This search looks for the pressure that brings the c-axis lattice thermal conductivity at 300 K of Na2HgO2 (I4/mmm) to 7.26 W/(m K) within 0.30 W/(m K). All runs use PET-OMAD-S in UPET 0.3.1. At present, the calculations can be carried out at 0, 2.5, 5 and 7.5 GPa only.

At 0 GPa, the first result is 5.03 W/(m K). Too low at the extreme setting means the remaining settings are all on one side. The next run uses 5 GPa and returns 9.43 W/(m K). Using a straight line through the two latest results gives about 2.5 GPa, and the run at 2.5 GPa, the nearest setting, gives 7.29 W/(m K). The search is complete after three runs, since the value meets the tolerance.